# Which of the crystals that contain oxygen has the wanted minimum direct gap?

We have 12 crystals that contain oxygen. We look for one with a minimum direct gap of 5.32 eV, within 0.09 eV. Each candidate is calculated separately with G0W0@PBE, using VASP 6.6.1. Structure relaxation was done earlier, with PBE. The mean atomic mass of each candidate is already known. It is listed below.

```
candidate,structure,mean atomic mass (u)
Mg3ZnO4,P4/mmm,25.29
PbTiO3,cubic perovskite,60.61
PbTiO3,R3m,60.61
BaLaGaO4,I4mm,58.57
Ba2ZrTiO6,Pmm2,50.97
BaTiSnPbO6,F-43m,60.71
SiGeSn2O8,Cmm2,38.84
ScGaO3,R32,32.54
ScTaO4,Cmmm,48.32
Ba2TaBiO6,C2/m,76.06
Mg3ZnO4,Pm-3m,25.29
HfSnO4,Pnc2,60.20
```

Among crystals that contain oxygen, a higher mean atomic mass mostly goes with a smaller minimum direct gap. This is known from earlier results, and it guides our choice. We start with Ba2ZrTiO6. The result is 4.33 eV. We are too low. A crystal with a lower mean atomic mass should help. ScGaO3 has 32.54 u and gives 5.37 eV. So this is the crystal we wanted. The search took two runs.